How the minimum direct gap of NbInPb2O6 (Amm2) depends on biaxial strain in the (100) plane

At what biaxial strain in the (100) plane does the minimum direct gap of NbInPb2O6 (Amm2) come to 3.928 eV, to within 0.009 eV? I looked for it with HSE06, run in VASP. Before these calculations, the structures were relaxed with PBE. At the moment the only settings I can compute are -2, -1, 0, +1 and +2 %.

At 0 %, the first result is 3.974 eV. This is too high. I needed a second point to see the direction. At -2 % I get 4.076 eV. A straight line through the last two runs reaches the target at about +0.9 %. The nearest available setting is +1 %, which gives 3.933 eV. This one is within the tolerance. The search is finished.